Calculations with PET-OMat-S, performed in UPET 0.3.1, are used to determine the biaxial strain in the (010) plane at which Ti4Pb2O9F2 (C2/m) attains a density of 6.12 g/cm³, within 0.02 g/cm³. The setting can take only the values -2, -1, 0, +1 and +2 %, and no others are available for calculation.

Starting at 0 %, the calculation gives 5.97 g/cm³. At this stage the result was too low. It is known that stretching a crystal usually lowers its density. Accordingly, the search moved to −1 %, where the calculated value was 6.05 g/cm³. Drawing a straight line through the two latest results gives about −1.9 % for the target. The run is made at −2 %, the nearest available setting, and yields 6.13 g/cm³. This satisfies the tolerance. In total the search comprised three runs.